The change in volume per atom of indium-doped crystals and the search for a target value

Which of 13 indium-doped crystals has a change in volume per atom of 1.80 %, within 0.20 %? The change in volume per atom is calculated with MACE-MPA-0 in MACE 0.3.16, one candidate at a time. Each candidate's distance to the site's neighbours, taken from earlier calculations, is listed below.

```
candidate,crystal structure,defect,mean distance to neighbours (Å)
Li4Mg3Cd,R-3m,"In-doped, cell of 32 atoms",2.911
AlGaO3,R3c,"In-doped, cell of 40 atoms",2.158
Zn4Cd2Te3S3,Cm,"In-doped, cell of 36 atoms",2.663
CeZr3O8,Amm2,"In-doped, cell of 24 atoms",2.358
SiGe3Sn2,P3m1,"In-doped, cell of 36 atoms",2.784
ZrNbO4,P-4m2,"In-doped, −2.4% biaxial strain in the (001) plane, cell of 24 atoms",2.289
TiSiO4,P2,"In-doped, cell of 36 atoms",2.032
ZrHfSi2O8,I-4,"In-doped, cell of 24 atoms",2.047
Ba3Zr2HfO9,P-3m1,"In-doped, cell of 30 atoms",2.986
Si3SnO8,C2/m,"In-doped, cell of 36 atoms",2.096
Ge3N4,Fd-3m,"In-doped, cell of 28 atoms",2.107
MgZn3O4,P3m1,"In-doped, cell of 32 atoms",2.100
MgGa2O4,Imma,"In-doped, cell of 56 atoms",2.066
```

Earlier results for indium-doped crystals show that those with a larger distance to the site's neighbours mostly have a smaller change in volume per atom. This guides the choice. The first run, for In-doped Li4Mg3Cd, gives -1.06 %. The result is too low. In-doped ZrNbO4, with the smaller distance to the site's neighbours of 2.289 Å, follows and gives 1.46 %. Linear estimate from the last two results: distance to the site's neighbours about 2.205 Å. Closest remaining: In-doped AlGaO3 at 2.158 Å, result 1.91 %. This matches 1.80 % within the tolerance, so this crystal is the one looked for.